## A worked search: the volume per atom of crystals with the rock-salt structure that contain oxygen

Which of 10 crystals with the rock-salt structure that contain oxygen had a volume per atom of 10.0 Å³, within 0.3 Å³? To find out, we calculated the volume per atom of one candidate at a time, using SevenNet-0 in SevenNet. Before starting, we collected the known mean atomic mass of each candidate in a table.

\begin{tabular}{lr}
\hline
candidate & mean atomic mass (u) \\
\hline
MnO & 35.47 \\
CuO & 39.77 \\
SnO & 67.35 \\
SrO & 51.81 \\
LaO & 77.45 \\
NiO & 37.35 \\
NdO & 80.12 \\
ZnO & 40.69 \\
CoO & 37.47 \\
YbO & 94.52 \\
\hline
\end{tabular}

Our choice was guided by earlier results for crystals with the rock-salt structure that contain oxygen. In those, a higher mean atomic mass had mostly come with a larger volume per atom.

We started with NiO. Its volume per atom was 9.4 Å³.

Too low. We moved to a crystal with a higher mean atomic mass and chose ZnO, at 40.69 u. Its result was 10.2 Å³.

This was the crystal we had been looking for, so the search stopped here.